At which biaxial strain in the (0001) plane does Al2GaN3 (P3m1) reach a mean nearest-neighbour distance of 1.915 Å, within 0.001 Å? This is answered with PBE calculations in VASP. Only the settings -0.5, 0, +0.5 and +1 % are available for calculation.

At 0 %, the first run yields 1.918 Å. The search has so far given a value that is too high. We used the fact that stretching a crystal usually moves its atoms apart to choose the next setting. That setting is −0.5 %. The result is 1.915 Å. This is within the tolerance. The search is complete.